This search uses PET-MAD-S 1.6+D3(BJ) in UPET to find out at which strain along [001] under uniaxial stress the volume per atom of Sc3Al2GaN6 (Cm) comes to 11.86 Å³, within 0.01 Å³. Runs can be done only at -1.6, -0.8, 0, +0.8 and +1.6 %, and at no other settings.

The search opens with a run at +0.8 %. The result is 12.02 Å³. The value so far is too high. Since stretching a crystal usually gives it more volume, the next run uses -0.8 %, which gives 11.91 Å³. The last two runs, joined by a straight line, suggest about -1.53 %. At -1.6 %, the nearest setting on offer, the result is 11.86 Å³. Close enough to 11.86 Å³, so no further runs are needed.